**Exercise: screening crystals of space group P6_3mc that contain oxygen by band gap**

Which of 12 crystals of space group P6_3mc that contain oxygen has a band gap of 4.36 eV, within 0.20 eV? The band gap is calculated with PBEsol in Quantum ESPRESSO 7.5, one candidate at a time. Before the search, we gather the volume per atom of each candidate from earlier calculations into a table.

```
candidate,volume per atom (Å³)
MgCd4O5,15.406
HfGeO4,25.322
ZrSiO4,23.360
Sc2SeSO,17.360
Ti3NbO8,11.591
BaNiO3,13.039
BaPtO3,15.418
BaGeO3,14.098
TiSiO4,20.573
Ca2SiO4,13.684
MgZn2O3,11.822
TiSnO4,26.533
```

For crystals of space group P6_3mc that contain oxygen, earlier results suggest that the band gap tends to be larger when the volume per atom is larger. We let this guide the search.

Our first choice is Ti3NbO8, which gives 0.00 eV.

Too low. We therefore choose ZrSiO4, whose volume per atom is larger (23.360 Å³), and find 5.02 eV.

From a straight line through the last two results we estimate a volume per atom of 21.813 Å³. The nearest candidate left is TiSiO4, with 20.573 Å³, giving 4.12 eV.

The last step is to compare the remaining candidates with the range the search now calls for. By the search rule and the results so far, a volume per atom between 20.573 Å³ and 23.360 Å³ is needed to reach 4.36 eV. None of the untried candidates has one. With three runs made in total, the search ends, and the closest result belongs to TiSiO4, with 4.12 eV.